### Locating the share of Hg replaced by Be at which HgS (zinc blende) reaches a target density

Target: a density of 4.490 g/cm³ for HgS (zinc blende), within 0.300 g/cm³. Variable: share of Hg replaced by Be. Method: PBEsol in GPAW. The available settings are limited to 0, 25, 50, 75 and 100 %.

First run, at 0 %: 7.547 g/cm³. Run one sat at the edge of the available settings and came out too high. With one side left to search, 50 % is next. Result: 5.917 g/cm³. A straight line through the last two runs reaches the target at about 94 %. The nearest available setting, 100 %, gives 2.388 g/cm³. From a straight line through the two latest results, the target is expected near 70 %. At 75 %, the nearest setting available, the result is 4.400 g/cm³. This is within tolerance. The search ends.